Matching a target basal-plane phonon-limited resistivity at 300 K within crystals of three elements

Task: among 15 crystals of three elements, find one with a basal-plane phonon-limited resistivity at 300 K of 33 μΩ cm, within 2 μΩ cm. I compute one candidate at a time, using PBEsol in the unnamed code. Earlier calculations give the Drude plasma energy of each candidate:

```
candidate  structure  Drude plasma energy (eV)
TaW2C3         P-6m2                      4.06
InAgAu2        I-4m2                      7.52
Zr2TiIn       P4/mmm                      4.22
Nb2AlN          R-3m                      3.41
TiAlCu          I4mm                      3.80
V2CN           P-6m2                      5.21
ScZrN2          R-3m                      6.56
LaMg2Ge2       P-3m1                      4.24
HfTiC            R3m                      3.74
HfWC2          P-3m1                      4.02
InNi2Cu       P4/mmm                      4.43
SrIrGe3         I4mm                      4.05
TiTaC2          R-3m                      6.20
HfNi2Si2      I4/mmm                      5.38
ScHfSn        P4/nmm                      3.00
```

For crystals of three elements, I know from earlier results that the basal-plane phonon-limited resistivity at 300 K is mostly lower when the Drude plasma energy is higher. I pick candidates accordingly. First candidate: InAgAu2. Result: 7 μΩ cm. That is below the target. Next is HfNi2Si2, with a lower Drude plasma energy of 5.38 eV. Result: 15 μΩ cm. Too low a result was obtained, and the next candidate, SrIrGe3, was picked for its lower Drude plasma energy of 4.05 eV. Its result is 29 μΩ cm. The last two results, joined by a straight line, point to a Drude plasma energy of about 3.67 eV. I pick HfTiC, at 3.74 eV, and get 22 μΩ cm. HfTiC went the wrong way, contrary to the rule of thumb. The Drude plasma energy does not decide everything. The search goes on. To bring the result up, a candidate with a lower Drude plasma energy is needed. The next calculation is for ScHfSn, with a Drude plasma energy of 3.00 eV, and gives 32 μΩ cm. This crystal fits, which ends the search.